At which share of Sb replaced by Bi does the lattice parameter a of Li3Sb (Fm-3m) reach 6.721 Å, within 0.008 Å? Calculations with r2SCAN in GPAW are used to find out. The available settings are limited to 0, 25, 50, 75 and 100 %.

The search opens with a run at 50 %. The result is 6.642 Å. That is below the target, and a single run does not show which way to move, so a second run is made at 25 %. It gives 6.602 Å.

Drawing a straight line through the last two results puts the target near 99 %. We run the nearest available setting, 100 %, and get 6.724 Å. This result is within tolerance, and the search is done.